Finding the thickness of a film with (100) faces at which TaNbN2 (Imm2) reaches a given mean nearest-neighbour distance

The task is to determine at which thickness of a film with (100) faces the mean nearest-neighbour distance of TaNbN2 (Imm2) comes to 2.0877 Å within 0.0030 Å. Each run is a PET-OMAD-S calculation in UPET 0.3.1. Only the settings 4.4, 5.9, 7.3 and 8.8 Å are open to calculation, so the search proceeds over this list alone.

At 8.8 Å, the starting point, the result is 2.1293 Å. With the first setting taken from one end of the range, the value it gives is too high, and so the search can only continue in one direction. Moving on to 7.3 Å, we obtain 2.1199 Å. Since the last step helped but fell short, we go on to 4.4 Å, which gives 2.0782 Å. With the target bracketed by the runs at 4.4 Å and 7.3 Å, we take 5.9 Å as the next setting and find 2.0878 Å. The result is within the tolerance of the target, so we stop here, having made four runs.